BiFeO3 (R3c): steering its density with the biaxial strain in the (0001) plane

We look for the biaxial strain in the (0001) plane that gives BiFeO3 (R3c) a density of 8.28 g/cm³, within 0.01 g/cm³, using PBE calculations in VASP. The available runs cover -2.25, -1.5, -0.75 and 0 % and nothing in between.

Starting from 0 %, the calculation gives 8.13 g/cm³. The value so far is too low. Since stretching a crystal usually lowers its density, the next setting to try is -0.75 %, which gives 8.21 g/cm³. Treating the change between the last two runs as linear, we expect the target near -1.41 %. The run at -1.5 %, the nearest available, gives 8.29 g/cm³. The value meets the target of 8.28 g/cm³ within the tolerance. The search is complete after three runs.